The minimum direct gap of crystals that contain sulfur: looking for a match

We search 8 crystals that contain sulfur for a minimum direct gap of 1.5 eV, allowing 0.1 eV either way. One candidate at a time, the minimum direct gap is calculated with PBEsol0 in PySCF 2.15.1. Before these calculations, all structures were relaxed with rev-vdW-DF2. We already know the mean atomic mass of all candidates, as the following table shows.

```
candidate     structure  mean atomic mass (u)
WMoTe3S            P3m1                 115.8
Ge3SnSe2S2           Pm                  69.8
Ge2Sn2Te2SeS         Pm                  93.6
WMoS4             P-6m2                  68.0
HfS2           P6_3/mmc                  80.9
Ge2Sn2Se3S           Pm                  81.5
Ge4Te2SeS            Pm                  82.1
MoS2           P6_3/mmc                  53.4
```

Earlier results for crystals that contain sulfur show that those with a higher mean atomic mass mostly have a smaller minimum direct gap. We use this to guide the choice among the candidates. We begin with Ge2Sn2Te2SeS, which gives 1.2 eV. We are too low, which points to a crystal with a lower mean atomic mass. With 82.1 u, Ge4Te2SeS fits, and it gives 1.5 eV. With that, this crystal meets the target of 1.5 eV, and no further candidates need checking.